Runs with mBJ in VASP are made on 13 crystals that contain germanium, one candidate at a time, to find one with a minimum direct gap of 3.2 eV to within 0.2 eV. Before these calculations, all structures were relaxed with PBE. Known values of mean atomic mass for all candidates:

```
candidate,mean atomic mass (u)
GeSnTeS (Cm),87.8
Si2GeSn3S12 (P1),48.3
GeSnTe2 (R-3m),111.6
MgTi2GeO6 (R3),28.9
ZrGeO4 (Cmmm),38.0
HfGeO4 (Cmmm),52.5
ScTaGe2O6 (Fm-3m),46.7
TiGeO4 (Cmmm),30.7
ZrGeO3 (P4mm),42.4
Zr2SiGeO8 (I-4),34.3
Mg2HfGeO6 (R3),39.6
TiGeO4 (P-4m2),30.7
Si4GeSnO12 (C2),27.5
```

Earlier results for crystals that contain germanium show that those with a higher mean atomic mass mostly have a smaller minimum direct gap, which guides the choice here.

First up is Mg2HfGeO6, which gives 5.7 eV. Since that is too high, GeSnTeS is run next for its higher mean atomic mass (87.8 u). It gives 0.8 eV. The value falls short, so we pick HfGeO4, with a lower mean atomic mass of 52.5 u. Result: 3.2 eV. That matches the target of 3.2 eV. Search closed after three runs.